Screening crystals of four elements by effective electron mass

Among 12 crystals of four elements, I looked for one with an effective electron mass of 0.28 mₑ, within 0.02 mₑ, calculating the effective electron mass with WC in SIESTA for one candidate at a time. For each candidate, the band gap has been calculated previously and is given in the following table.

```
candidate,structure,band gap (eV)
HfZn2SiO6,R3,3.5
LaLuAl2O6,Imm2,4.3
Zn3Cd2Se2S3,R3m,0.8
Mg3ZnCd2Te6,Cm,1.4
HfTi2SnO8,Imm2,1.6
NaLaSn2O6,I-42m,1.5
ScAl2BiO6,R3,2.7
Sr3ZrTi2O9,P-3m1,2.1
Mg7Te5SeS,Cm,2.1
Zn2SiSnN4,Pc,1.4
Al3Ga2As4P,Imm2,1.2
Al2SiGeO7,Cm,3.4
```

For crystals of four elements, earlier results indicate that the effective electron mass is mostly larger where the band gap is larger. The choice of candidates followed this.

1. The first calculation, for Zn2SiSnN4, gave 0.18 mₑ.
2. To bring the value up, the next crystal needed a larger band gap. I took HfTi2SnO8, with 1.6 eV, and the result was 0.67 mₑ.
3. This value is too high. A smaller band gap was called for, so I chose NaLaSn2O6, at 1.5 eV, which gave 0.28 mₑ.

That result identifies the crystal I was looking for, and no further candidates were examined.